Adjusting thickness of a film with (010) faces to set the electron affinity of Li2O (Pnma)

For Li2O (Pnma), the thickness of a film with (010) faces giving an electron affinity of 1.556 eV, within 0.004 eV, was sought. The runs used optB88-vdW in CP2K. Runs were available for 4.6, 6.2, 7.7 and 9.3 Å, and only for these.

At 9.3 Å, the starting point, the result was 1.548 eV. With the first run at the end of the range and its value too low, only one direction was left to search. The run at 6.2 Å followed and returned 1.608 eV.

With the target between the values at 6.2 Å and 9.3 Å, the setting 7.7 Å was chosen from between them. It gave 1.558 eV. Since this met the target within the tolerance, the search was complete after three runs.